Search among crystals that contain magnesium for a crystal with a given minimum direct gap

Among 11 crystals that contain magnesium, a crystal with a minimum direct gap of 2.931 eV, within 0.100 eV, was sought. Candidates were calculated one after another using LDA in GPAW. The geometries had been relaxed with a different method, PBEsol, prior to these calculations.

The candidates and their known mean atomic mass were as follows.

```
candidate   structure  mean atomic mass (u)
Mg4SiSnO8       F-43m                    27
MgZnO2             Pc                    30
Mg4CI4         I4/mmm                    69
RbMg4ScAs4       P2/m                    53
MgZn3O4            Cm                    36
MgCN2           I-42d                    16
Mg2ZrTiO6        I4mm                    28
MgZn3O4          P3m1                    36
Mg4Se3S          P3m1                    46
MgAg2SiTe4        I-4                    97
MgZnO2           Pmmn                    30
```

Among crystals that contain magnesium, a higher mean atomic mass had mostly gone with a smaller minimum direct gap in earlier results, and the choice was guided by this. The first candidate was MgZn3O4 (Cm), with a minimum direct gap of 1.277 eV. Being too low, the value called for a crystal with a lower mean atomic mass. MgCN2, at 16 u, was chosen and gave 4.227 eV. A straight line through the last two results gave about 25 u for the mean atomic mass at the target. The candidate left closest to this was Mg4SiSnO8, at 27 u, and it gave 3.130 eV. Being too high, the value called for a crystal with a higher mean atomic mass. MgZnO2 (Pc), at 30 u, was chosen and gave 1.918 eV. To bring the value up toward the target, Mg2ZrTiO6 was taken next for its lower mean atomic mass of 28 u. The result was 2.973 eV. The tolerance was met with this crystal, and the search ended.